Biaxial strain in the (0001) plane and the in-plane stress of Cu6TeSe5 (P3m1)

Calculations with PBE in VASP were run to find the biaxial strain in the (0001) plane that brings the in-plane stress of Cu6TeSe5 (P3m1) to 2.3 GPa, within 0.2 GPa. Calculations can only be run at -2, -1, +1 and +2 %.

At −2 %, the first run gives −2.3 GPa. So far the value is too low. Since more stretching needs more tensile stress, the next setting lies on the side that corrects this, and −1 % gives −1.1 GPa. The last two runs, joined by a straight line, point to about +1.8 %. Taking the nearest setting, +2 %, gives 2.2 GPa. The target of 2.3 GPa is met within the tolerance, and no further runs are needed.